Calculations with MACE-MPA-0 in MACE were run for WPI (single layer) to find the biaxial strain in its plane giving a mean nearest-neighbour distance of 2.565 Å, within 0.003 Å. Only the settings -3, -1.5, 0, +1.5 and +3 % were accessible to the calculations.

We started at 0 %, which gave 2.549 Å.

The value at that point was too low. Since stretching a crystal usually moves its atoms apart, the next run used +1.5 %, which gave 2.564 Å.

That result was close enough to 2.565 Å, so the search stopped after two runs.